For Ga4Se3S (P3m1), the biaxial strain in the (0001) plane is varied until the density reaches 4.81 g/cm³, within 0.02 g/cm³. Each value comes from rev-vdW-DF2 in VASP. Only the settings -4.5, -3, -1.5 and 0 % are available for runs.

The search begins at 0 %, with a result of 4.71 g/cm³. So far the result is too low. It is known that stretching a crystal usually lowers its density, so -3 % is the next setting to try. It gives 4.92 g/cm³.

A straight line through the two latest runs hits the target near -1.4 %, so the next run is at -1.5 %. It gives 4.81 g/cm³. This meets the target of 4.81 g/cm³ within tolerance, and the search ends after three runs in total.